Screening crystals that contain cadmium for a prescribed shear modulus

The question to be answered is which of 12 crystals that contain cadmium has a shear modulus of 80.28 GPa, within 3.00 GPa. The shear modulus is calculated for one candidate at a time with PBEsol in VASP 6.6.1.

Earlier calculations provide the volume per atom for every candidate, as given in the following table.

```
candidate  structure  volume per atom (Å³)
In2CdSe4         I-4                  28.2
Cd6Te5Se          Cm                  33.2
Cd2AsP3           C2                  22.4
CdPb2Se3       P-3m1                  26.3
Mg4CdO5         Immm                  10.2
CdGeO3          R-3c                  10.4
Cs2CdPbF6      Fm-3m                  19.9
CdFe2O4     I4_1/amd                  11.6
Mg2ZnCdO4     P4/mmm                  10.7
CdHg2Te2S       P3m1                  31.3
La2MnCdO6        R-3                  12.7
ZnCd3Te3S        R3m                  30.0
```

The selection is guided by earlier results for crystals that contain cadmium, in which a larger volume per atom mostly accompanies a lower shear modulus. In2CdSe4 is calculated first. The result is 15.47 GPa. Since the result falls short of the target, the next candidate should have a smaller volume per atom. Mg4CdO5 is chosen (10.2 Å³), and 96.94 GPa is obtained. A straight line through the last two results puts the target at a volume per atom of about 13.9 Å³. Of the remaining candidates, La2MnCdO6 comes nearest (12.7 Å³), and it gives 36.60 GPa. If the last two results are joined by a straight line, the target corresponds to a volume per atom of roughly 10.9 Å³. Among those not yet calculated, Mg2ZnCdO4 (10.7 Å³) is nearest, and the result is 81.46 GPa. This crystal is therefore the one sought, and the search is ended.